**Screening crystals that contain calcium by minimum direct gap**

The question is which of 10 crystals that contain calcium comes within 0.1 eV of a minimum direct gap of 7.2 eV. Calculations with LDA in FLEUR MaX-R8.1 check one candidate at a time. Structure relaxation precedes these calculations and uses r2SCAN.

The mean atomic mass of every candidate is already known:

```
candidate          structure  mean atomic mass (u)
CaTiO3      cubic perovskite                    27
BaCaZrHfO6               I-4                    54
CaF2                fluorite                    26
Ca2Ge                   Pnma                    51
CaMg2Bi2               P-3m1                   101
CaBe2As2               P-3m1                    42
Ca2PbO4                 Pbam                    50
CaGeO3      cubic perovskite                    32
CaTi2PbO6             P4/mmm                    44
CaWSe4                I4_1/a                    90
```

Earlier results for crystals that contain calcium show a trend: as the mean atomic mass grows, the minimum direct gap mostly falls. This trend steers the choice of the next candidate.

1. The candidate CaGeO3 goes first and gives 1.9 eV.
2. The value is too low. Next comes CaF2, with a lower mean atomic mass of 26 u, and it gives 7.2 eV.

This is the crystal sought. The search takes two runs in all.